To find at which biaxial strain in the (0001) plane the volume per atom of InAgO2 (R-3m) comes to 14.984 Å³, within 0.040 Å³, we ran calculations with PET-MAD-S 1.6 in UPET. The available settings are limited to 0, +1.2, +2.4 and +3.6 %, and no runs are possible between or beyond them.

We start at 0 %, which gives 14.736 Å³. The value so far is too low. Since stretching a crystal usually gives it more volume, the next run moves to +2.4 %, which gives 15.249 Å³. The straight line through the last two points crosses the target at about +1.2 %. Running at +1.2 %, the closest available setting, gives 14.993 Å³. The value falls within the tolerance of the target, which completes the search in three runs.